### Finding the strain along [010] under uniaxial stress that gives Mo4Te6SeS (Pm) the wanted band gap

The band gap of Mo4Te6SeS (Pm) depends on the strain along [010] under uniaxial stress. Target: 0.51 eV, tolerance 0.01 eV. Each run is an r2SCAN+D3(BJ) calculation in GPAW. Results can be obtained only for -1, -0.5, 0, +0.5 and +1 %.

First run, at 0 %: 0.44 eV. Too low. The direction is not yet known. A probe at +1 % gives 0.38 eV. A linear estimate puts the target near -1.17 %. The run at -1 %, the nearest available, gives 0.51 eV. The result is close enough to 0.51 eV. The search ends here, after three runs.